Calculations with PBE in Quantum ESPRESSO are made one candidate at a time to find which of 9 crystals of space group P-42m that contain oxygen has a minimum direct gap of 3.2 eV, within 0.1 eV.

Previously calculated values of formation energy are as follows.

<table>
<tr><th>candidate</th><th>formation energy (eV/atom)</th></tr>
<tr><td>ZrTiGe2O8</td><td>-2.22</td></tr>
<tr><td>MgZn2GeO4</td><td>-1.50</td></tr>
<tr><td>Zr3HfO8</td><td>-3.42</td></tr>
<tr><td>Hf2TiGeO8</td><td>-2.90</td></tr>
<tr><td>Hf2TiSnO8</td><td>-2.86</td></tr>
<tr><td>MgZn2SnO4</td><td>-1.51</td></tr>
<tr><td>CaMgZn2O4</td><td>-2.02</td></tr>
<tr><td>ZrHf2TiO8</td><td>-3.35</td></tr>
<tr><td>MgZn2CdO4</td><td>-1.58</td></tr>
</table>

In earlier results for crystals of space group P-42m that contain oxygen, the minimum direct gap is mostly smaller when the formation energy is higher. This relation is used to select the next candidate. First, MgZn2GeO4 is calculated. Its minimum direct gap is 1.2 eV. The value lies below the target, so Hf2TiSnO8, whose formation energy is lower at -2.86 eV/atom, is calculated next. It gives 3.2 eV. The search ends here, since this crystal meets the target within the tolerance.